**Selection of a crystal with a prescribed maximum zone-centre phonon frequency without LO shift from crystals of space group Pm-3m**

Calculations with GFN1-xTB in tblite are used to find, among 11 crystals of space group Pm-3m, one whose maximum zone-centre phonon frequency without LO shift equals 159.51 cm⁻¹ within 30.00 cm⁻¹. One candidate is calculated at a time.

The following table gives the known mean atomic mass for all candidates.

```
candidate,mean atomic mass (u)
ScGa3N4,38.8
ZrV3C4,36.5
HfV3C4,47.4
Cu4Br3Cl,66.2
Ti4C3N,30.2
V4C3N,31.7
Ti4CN3,30.7
Ag4Br3Cl,88.3
TiGa3N4,39.1
TiIn3N4,56.0
V4CN3,32.2
```

Among crystals of space group Pm-3m, a higher mean atomic mass has mostly gone with a lower maximum zone-centre phonon frequency without LO shift in earlier results, and the search uses this as a guide.

1. The search starts with V4CN3, which gives 504.74 cm⁻¹.
2. To bring the result down, a crystal with a higher mean atomic mass is chosen, namely Cu4Br3Cl at 66.2 u, and it yields 175.46 cm⁻¹.

The search therefore ends with this crystal, having required two runs in total.